To find at which biaxial strain in the (0001) plane the strain normal to the plane of GaInO3 (R3c) comes to 2.9 %, within 0.3 %, we ran calculations with PBEsol in VASP 6.6.1. Runs are possible at -3, -1.5, +1.5 and +3 % and at no other setting.

A first run at +1.5 % gives −1.3 %. The value so far is too low. Since a crystal that is stretched in a plane usually gets thinner across it, the next run moves to −3 %, which gives 2.8 %. The value falls within the tolerance of the target, which completes the search in two runs.